Exercise: find the pressure for which the minimum direct gap of LuTaO4 (P-4m2) equals 2.92 eV to within 0.01 eV. We use r2SCAN, as implemented in GPAW. The crystal structures were relaxed beforehand with PBEsol. Only the settings 0, 5, 10 and 15 GPa are available for the calculations.

Step 1: run at 0 GPa. The value is 3.14 eV. The first setting lies at the end of the range. Its value is too high. So the search continues on the one side that is left, with 10 GPa. This gives 3.07 eV.

The value moved toward the target without reaching it. So we go further, to 15 GPa. The result is 2.92 eV. That is close enough to 2.92 eV. No further run is needed.